Calculations with PBE in GPAW are used to find out at which strain along [001] under uniaxial stress the volume per atom of HgZnTe2 (P-4m2) equals 32.457 Å³, to within 0.020 Å³. Calculations are possible at -4.5, -3, -1.5 and 0 %. Settings in between these values are not covered.

A first run is made at 0 %. It gives 32.767 Å³. The next setting follows from the fact that stretching a crystal usually gives it more volume. Since the value so far is too high, the run is made at -3 %, and the result is 32.525 Å³.

The last two results define a straight line that reaches the target at about -3.8 %. Since the closest setting available is -4.5 %, the next run uses it and gives 32.403 Å³. Since -4.5 % and -3 % are neighbours among the available settings and their results bracket 32.457 Å³ without either being within the tolerance, no setting satisfies the search. The best available is -4.5 %, at 32.403 Å³. Linear interpolation gives about -3.8 % for the target.